We looked for the pressure that brings the lattice parameter a of TiRu (CsCl type) to 3.0213 Å, with a tolerance of 0.0020 Å, using PBEsol in Quantum ESPRESSO. The runs were limited to 0, 3, 6 and 9 GPa, so no other settings were available to us.

We started at 0 GPa and got 3.0452 Å. Since pressure usually shortens the lattice parameters and our value was too high, it made sense to try 3 GPa next. That run gave 3.0324 Å.

Following a straight line through the two latest points, the target should be at roughly 5.6 GPa. At 6 GPa, the closest setting available, we get 3.0204 Å. This is close enough to 3.0213 Å, and we are done after three runs.